The aim is to find which of 16 crystals of space group R3m has a volume per atom of 21.395 Å³, to within 0.800 Å³. The volume per atom is calculated for one candidate at a time with PBEsol in VASP 6.6.1.

Known values of mean atomic mass for the candidates are as follows.

| candidate | mean atomic mass (u) |
|---|---|
| La3AgIr8 | 171.9 |
| AlGaIn2As4 | 78.3 |
| Y2Sc2GaN5 | 40.7 |
| ZrTiNb2N4 | 47.6 |
| Zn2AlInP2S2 | 49.8 |
| LaYB6C6 | 26.1 |
| Ga4SbAs3 | 78.2 |
| Zr2Si3C5 | 32.7 |
| KSe3Cl | 62.3 |
| Mg2SbCl | 51.5 |
| LiSbTeO | 68.1 |
| Mg2Zn2CdO5 | 37.2 |
| ZnBeTeS | 58.5 |
| ZrGe2SnO6 | 45.1 |
| Al3In2Sb5 | 91.9 |
| LaB3C3 | 29.6 |

The choice is guided by earlier results for crystals of space group R3m: in these, the volume per atom is mostly larger where the mean atomic mass is higher. The search starts with AlGaIn2As4, which gives 25.484 Å³. The value is above the target. The next candidate has a lower mean atomic mass: ZnBeTeS, at 58.5 u, which gives 20.895 Å³. This is the crystal that matches 21.395 Å³, so the search finishes here.